Setting the density of states near the Fermi level of RbKBa6 (P-6m2) by variation of share of Ba replaced by Sr

The share of Ba replaced by Sr giving a density of states near the Fermi level of 1.22 states/eV per atom ± 0.02 states/eV per atom for RbKBa6 (P-6m2) is sought. Runs are made with r2SCAN in VASP. Runs are possible only at the following settings: 0, 16.7, 50, 83.3 and 100 %.

At 0 %, 1.53 states/eV per atom is obtained. Since the first run, at the outermost setting, came out too high, the search is confined to the settings on one side of it. The next run, at 16.7 %, gave 1.47 states/eV per atom. By a straight line through the two latest results, the target lies at about 86 %. The run at 83.3 %, nearest to it, gives 1.22 states/eV per atom. The value is within the tolerance, and the search was stopped here, after three runs.